The pressure at which HgTe (zinc blende) reaches a target volume per atom

The aim is to find the pressure that brings the volume per atom of HgTe (zinc blende) to 31.09 Å³ within 0.70 Å³. We calculate this with PBE in the unnamed code. We compute this quantity only at -2, -1, 0, 0.9, 2.1, 4.5, 9, 22.5 and 30 GPa.

A first calculation at −1 GPa gives 37.97 Å³. So far the value is too high. The known trend that pressure lowers the volume per atom points toward 2.1 GPa, and the run there produces 34.86 Å³.

A straight line through the last two runs reaches the target at about 5.86 GPa. The nearest available setting, 4.5 GPa, gives 33.23 Å³. A linear estimate from the last two runs puts the target near 7.65 GPa, so we run at 9 GPa, the closest available setting, and obtain 31.03 Å³. With this value inside the tolerance around the target of 31.09 Å³, the search concludes.